We determine the strain along [0001] under uniaxial stress at which AlN (wurtzite) has a transverse strain of −0.164 %. The tolerance is 0.030 %. Calculations use PBEsol+D3 as implemented in SIESTA. Calculations are available only at -1.6, -0.8, +0.8 and +1.6 %.

We begin with +1.6 %, which gives −0.309 %.

The result to date is too low. The next step follows from the fact that a crystal that is stretched in one direction usually shrinks across it. Setting +0.8 % gives −0.160 %.

The search is complete after two runs, as this result lies within the tolerance.